Which of 12 crystals that contain aluminium has a shear modulus of 30.7 GPa, within 5.0 GPa? To answer this, the shear modulus of one candidate after another is calculated with PET-OMat-S+D3(BJ) in UPET.

The table below gives the formation energy of each candidate, taken from earlier calculations.

```
candidate       structure  formation energy (eV/atom)
ScAlGa2N4              Pm                      -1.089
Al3GaIn4Se6S2        P3m1                      -0.578
Al2Ga5InAs8            Cm                      -0.290
AlGa3Ru2               C2                      -0.481
Al2In4As3P3            Cm                      -0.256
AlGa2BN4            P-42m                      -0.832
AlIn4Sb3As2           R3m                      -0.072
Al2Ga4As3P3          P3m1                      -0.382
Mg2ZnAl3Sb3Te3         Cm                      -0.326
Sc3Al2N5             Immm                      -1.774
AlIn3S6                R3                      -0.779
InAlN2               P3m1                      -0.680
```

Among crystals that contain aluminium, a higher formation energy has mostly gone together with a lower shear modulus in earlier results, and the search uses this as a guide.

1. The first candidate is AlGa3Ru2, and its shear modulus comes out as 87.0 GPa.
2. To bring the value down toward the target, we move to a higher formation energy with AlIn4Sb3As2, whose formation energy is -0.072 eV/atom. Its result is 21.0 GPa.
3. A straight line through the last two results puts the target at a formation energy of about -0.132 eV/atom. Of the candidates left, Al2In4As3P3 (-0.256 eV/atom) comes nearest, and it gave 31.3 GPa.

The result falls within the tolerance, so this crystal is the one sought, found after three runs.